We look among 10 films with (001) faces that contain oxygen for an electron affinity of 6.26 eV within 0.20 eV, calculating one candidate after another with LAK in VASP 6.6.1. Before these calculations, the structures were relaxed using PBE.

Band gap for each candidate, from earlier calculations:

\begin{tabular}{lrrr}
\hline
candidate & crystal structure & film & band gap (eV) \\
\hline
SnO2(001) & I4\_1/amd & 20.8 Å & 0.42 \\
ZnSn2O5(001) & Cmcm & 10.4 Å & 1.18 \\
KClO4(001) & – & 7 Å, O at the surface & 6.18 \\
SrO(001) & rock salt & 10.4 Å & 2.69 \\
NiWO4(001) & P2/c & 5.0 Å & 1.84 \\
TiO2(001) & C2/m & 12.7 Å & 3.03 \\
ZnWO4(001) & P2/c & 10.0 Å & 3.65 \\
CdSnO3(001) & Pnma & 11.1 Å & 1.15 \\
LiAlO2(001) & P4\_12\_12 & 4.7 Å & 4.00 \\
AlPO4(001) & P2\_1 & 13.5 Å & 4.97 \\
\hline
\end{tabular}

In earlier results for films with (001) faces that contain oxygen, band gaps and electron affinities mostly move in opposite directions, a larger band gap going with a smaller electron affinity. This guides the choice.

1. Start with CdSnO3(001): 5.79 eV.
2. Below the target, so a smaller band gap is needed: SnO2(001), at 0.42 eV, gives 6.24 eV.

This matches 6.26 eV within the tolerance, so this crystal is the one looked for.